The aim is to find, among 9 crystals that contain oxygen, one with a cohesive energy of 6.79 eV/atom, to within 0.03 eV/atom. Candidates are calculated one after another with r2SCAN+rVV10, using the unnamed code.

For every candidate the mean atomic mass is known in advance. It is given in the table below.

\begin{tabular}{lrr}
\hline
candidate & structure & mean atomic mass (u) \\
\hline
TiO2 & P2\_1/c & 26.62 \\
Ta2O5 & Pmmn & 63.13 \\
Li2O & antifluorite & 9.96 \\
HfO2 & Pbca & 70.16 \\
ScOF & P2\_1/c & 26.65 \\
HfSiO4 & I4\_1/amd & 45.10 \\
Ta2O5 & Pbam & 63.13 \\
Ta2O5 & C2/m & 63.13 \\
Ta2O5 & Cmmm & 63.13 \\
\hline
\end{tabular}

In previous results for crystals that contain oxygen, the cohesive energy is mostly higher when the mean atomic mass is higher. That trend guides which candidate to try.

The search begins with Ta2O5 (Cmmm), whose cohesive energy is 7.51 eV/atom. The result is too high. We move to a crystal with a lower mean atomic mass, HfSiO4 (45.10 u), which gives 7.33 eV/atom. That is above the target, so the next candidate has a lower mean atomic mass: ScOF, at 26.65 u. It gives 6.78 eV/atom. The result is within the tolerance. This is the crystal we were searching for.